We look for the biaxial strain in the (001) plane that gives TiNbMoN3 (Amm2) a volume per atom of 10.43 Å³, within 0.02 Å³. Each run is a PET-OMat-S calculation in UPET. You can run the calculation at -1.6, -0.8, 0, +0.8 and +1.6 %, but at no other setting.

The first run is at 0 %. It gives 10.33 Å³.

The value so far is too low. Since stretching a crystal usually gives it more volume, we move to +0.8 %. It gives 10.44 Å³.

This is within the tolerance, so the search ends.

If we interpolate between the runs, we get exactly 10.43 Å³ at about +0.727 %.